Finding the biaxial strain in its plane that gives WMo2S6 (single layer) its desired band gap

Calculations with PBE, performed in FLEUR, are used to locate the biaxial strain in its plane at which WMo2S6 (single layer) has a band gap of 1.344 eV, within 0.040 eV. Calculations are available only at the following settings: 0, +1.2, +2.4 and +3.6 %.

An initial run is made at 0 %, and it gives 1.619 eV. Since the first run already used an extreme setting and its result came out too high, there was no choice about the direction of the next step. That step was +2.4 %, with a result of 1.100 eV. A straight line through the previous two results meets the target at approximately +1.3 %. Running at the nearest available setting, +1.2 %, gives 1.356 eV. The result falls within the tolerance, which concludes the search.